This entry searches 11 crystals of space group I4_1/a for a formation energy of −0.729 eV/atom within 0.100 eV/atom, calculating one candidate at a time by LDA in SIESTA.

I list the mean nearest-neighbour distance of each candidate as found in earlier calculations.

```
candidate,mean nearest-neighbour distance (Å)
Cu2PdO4,1.87
CaWO4,1.89
ZrHfO4,2.05
CdCu2O4,1.90
SrWO4,1.91
CaMoO4,1.88
SrMoO4,1.90
MoPbO4,1.91
Cu2PtO4,1.88
TiNbO4,1.90
NiCu2O4,1.84
```

Among crystals of space group I4_1/a, a larger mean nearest-neighbour distance has mostly gone with a lower formation energy in earlier results. I let this guide which candidate to try.

1. The first candidate is CaWO4, and its formation energy comes out as −3.158 eV/atom.
2. To bring the value up I take Cu2PdO4, whose mean nearest-neighbour distance of 1.87 Å is smaller. It yields −0.791 eV/atom.

This crystal fits −0.729 eV/atom, and it ends the search after two runs.